We look for the biaxial strain in the (100) plane at which AlCu2Ag2 (Immm) has a volume per atom of 14.33 Å³. A deviation of up to 0.03 Å³ is accepted. Each run is an r2SCAN calculation with VASP. Only the settings -2.4, -1.2, 0, +1.2 and +2.4 % are available for runs.

We start at -2.4 %. The result is 14.21 Å³. The search stands at a value that is too low. It is known that stretching a crystal usually gives it more volume. Following that, the next setting is -1.2 %. It gives 14.32 Å³. This matches 14.33 Å³ within the tolerance. No further runs are needed.